# Adjusting the minimum direct gap of AlGaTe2 (single layer) by biaxial strain in its plane

The question addressed here is which biaxial strain in its plane gives AlGaTe2 (single layer) a minimum direct gap of 2.075 eV, with a tolerance of 0.040 eV. The answer is obtained from PBE+D3(BJ) calculations in CP2K. The geometries were taken from an earlier relaxation carried out with PBEsol. Runs can be carried out at -1.6, -0.8, 0, +0.8 and +1.6 % only.

Starting at +0.8 %, the value obtained is 2.187 eV.

This is too high. Since a single run does not show in which direction to move, a second run is made at +1.6 %, giving 2.005 eV. For the neighbouring settings +0.8 % and +1.6 %, the calculated values enclose the target of 2.075 eV. Neither is within the tolerance, so the search closes without a result. The closest value, 2.005 eV, belongs to +1.6 %, and a linear estimate places the target near +1.29 %.